Which of 11 crystals of space group C2/m has a density of 5.138 g/cm³, within 0.070 g/cm³? To answer this, candidates are calculated one after another with PBE+D3(BJ) in the unnamed code. Below, the table lists the mean atomic mass of each candidate, which is already known.

| candidate | mean atomic mass (u) |
|---|---|
| BiSbS3 | 85 |
| Ti2Cd2P3Cl3 | 52 |
| VWS4 | 61 |
| PtSnTe4 | 137 |
| Ga4GeTe8 | 106 |
| GaInSe2 | 86 |
| Sc2Sb2Te3S3 | 81 |
| CrBr2 | 71 |
| HfSn3Se2S6 | 74 |
| Ga4GeSe8 | 76 |
| CuCl2 | 45 |

The next candidate was chosen using a trend from earlier results for crystals of space group C2/m: a higher mean atomic mass mostly goes with a higher density. The first candidate is CrBr2, and its density comes out as 4.486 g/cm³. Since the value is too low, the next candidate is BiSbS3, with a higher mean atomic mass of 85 u. Its result is 5.759 g/cm³. From a straight line through the last two results, the target should lie at a mean atomic mass of about 78 u. Ga4GeSe8, at 76 u, is the nearest of those left and gives 4.982 g/cm³. A straight line through the last two results puts the target at a mean atomic mass of about 78 u. Of the remaining candidates, Sc2Sb2Te3S3 comes nearest (81 u), and it gives 5.185 g/cm³. This crystal meets the target within the tolerance, which ended the search after four runs.